For Si5SnC6 (C2), the pressure is sought at which the lattice parameter c comes to 6.265 Å, with a tolerance of 0.008 Å. The runs are GFN1-xTB calculations performed in tblite. Within the present scheme, calculations are possible exclusively at 0, 5, 10, 15 and 20 GPa.

The first run, at 10 GPa, gives 6.291 Å. The current value is too high. It is known that pressure usually shortens the lattice parameters. The search therefore moves to 15 GPa, which yields 6.250 Å. The available settings do not include one that reaches 6.265 Å within the tolerance. The results for the neighbouring settings 10 GPa and 15 GPa lie on either side of it, with 15 GPa the closer at 6.250 Å. Linear interpolation between these results gives about 13.2 GPa.